At which strain along [010] under uniaxial stress does the mean nearest-neighbour distance of TaNbV2O10 (Pm) come to 1.7962 Å? The answer is found by calculations with PBE in VASP. A deviation of up to 0.0007 Å is accepted. The available settings are limited to -2, -1, 0, +1 and +2 %.

At 0 %, the first run gives 1.7883 Å. The value so far is too low. Since stretching a crystal usually moves its atoms apart, the next setting is taken from the side this points to. That setting is +1 %. It gives 1.7920 Å. The linear estimate through the two latest points is +2.1 %. Rounded to an available setting, this is +2 %. The calculation there gives 1.7958 Å. This meets the tolerance. The workflow ends the search.

The following table summarizes every run. Rows follow the order in which the runs were made.

```json
[
  {"strain (%)": 0, "mean nearest-neighbour distance (Å)": 1.7883},
  {"strain (%)": 1, "mean nearest-neighbour distance (Å)": 1.7920},
  {"strain (%)": 2, "mean nearest-neighbour distance (Å)": 1.7958}
]
```